Which crystal should we pick? The candidates are 9 crystals of space group Cm that contain nitrogen. The goal is an effective electron mass of 0.18 mₑ, within 0.04 mₑ. We compute the effective electron mass of each candidate separately, with PBEsol in GPAW. A note on structures. These were relaxed with PBE before the calculations here.

Earlier calculations give the band gap of each candidate. They are listed below.

```
candidate,band gap (eV)
ScIn5N6,0.326
Al3Ga3In2N8,1.264
ScAl4GaIn2N8,1.874
ScGaN2,2.471
YGaN2,1.465
YAlGaN3,2.336
TiSiN2O,2.027
ScAlN2,2.804
Y3Al3In2N8,1.376
```

Among crystals of space group Cm that contain nitrogen, a larger band gap mostly goes with a larger effective electron mass. This guides our choice.

The first candidate is YGaN2. Its effective electron mass comes out at 0.28 mₑ.

Too high, so the next pick has a smaller band gap. That is Y3Al3In2N8, at 1.376 eV, and it comes out at 0.24 mₑ.

Since the value exceeds the target, the next candidate should have a smaller band gap. This is Al3Ga3In2N8, at 1.264 eV, which yields 0.17 mₑ.

This crystal meets the target, 0.18 mₑ, and we stop after three runs.